Which of these 14 crystals that contain oxygen has a density of 3.94 g/cm³, within 0.10 g/cm³? We calculate the density one candidate at a time with PBE in VASP. For all candidates the mean atomic mass is known in advance:

| candidate | mean atomic mass (u) |
|---|---|
| GaCuC2O6 (R-3) | 25.3 |
| NaCoO2 (C2/m) | 28.5 |
| Ba2LaTaO6 (R-3) | 69.1 |
| MgZnO2 (Amm2) | 30.4 |
| BaPbSO (R3m) | 98.1 |
| Ba3NiP2O (P4/mmm) | 78.4 |
| Na3PH6O7 (R3) | 12.8 |
| KZr2BiO6 (Pmm2) | 52.7 |
| ScTaO4 (I-4m2) | 48.3 |
| ZnO (wurtzite) | 40.7 |
| CaGeSn2O6 (P4/mmm) | 44.6 |
| MgCd2O3 (Cm) | 49.5 |
| BaSrCuTeO2 (P4mm) | 74.7 |
| Na2LiNbO4 (P-6m2) | 26.2 |

We can use what is known for crystals that contain oxygen. In earlier results, those with a higher mean atomic mass mostly had a higher density, so that is how we pick.

First up is CaGeSn2O6, which gives 5.53 g/cm³.

That is too high, so the next pick has a lower mean atomic mass: Na3PH6O7, at 12.8 u. It gives 2.27 g/cm³.

Drawing a line through the last two points, the target sits near a mean atomic mass of 29.1 u. NaCoO2 comes closest with 28.5 u and gives 4.47 g/cm³.

Fit a straight line to the last two results and the target falls at a mean atomic mass of roughly 24.7 u. We take GaCuC2O6, with 25.3 u, and get 4.24 g/cm³.

So here is where the search ends. Going by the results so far and the rule we searched with, the crystal we want should have a mean atomic mass between 12.8 u and 25.3 u. None of the untried candidates falls in that window. The closest we got was GaCuC2O6, at 4.24 g/cm³.